Using PBEsol in VASP 6.6.1, the biaxial strain in the (001) plane was adjusted from run to run to bring the density of Sr2ScTaO6 (C2/c) to 6.262 g/cm³, within 0.009 g/cm³. The available settings are limited to 0, +0.5, +1 and +1.5 %.

At 0 %, the starting point, the result is 6.354 g/cm³.

The value so far is too high. Since stretching a crystal usually lowers its density, the next run used +0.5 %, which gave 6.319 g/cm³.

The last two runs, joined by a straight line, point to about +1.31 %. Taking the nearest available setting, +1.5 %, gives 6.236 g/cm³.

A straight line through the last two runs reaches the target at about +1.19 %. The nearest available setting is +1 %, which gives 6.280 g/cm³.

Between the neighbouring settings +1 % and +1.5 % the result passes through 6.262 g/cm³, but no available setting lands within the tolerance. The best is +1 %, which gave 6.280 g/cm³. By linear interpolation the target would be reached at about +1.20 %.